## Zn2Cd3Se5 (R3m): biaxial strain in the (11-20) plane needed for a given band gap

Target: band gap of 0.528 eV for Zn2Cd3Se5 (R3m), within 0.008 eV. Setting to vary: biaxial strain in the (11-20) plane. Calculations with WC in SIESTA. Geometry came from an earlier relaxation with r2SCAN, not with the method used here. Settings are limited to 0, +0.5, +1 and +1.5 %. Other values cannot be run.

Started at 0 %. Result: 0.629 eV.

Too high at the first run, which sat at the edge of the settings. So we can only go one way. The next run uses +1 %. Result: 0.529 eV.

The result is within the tolerance. The search is finished after two runs.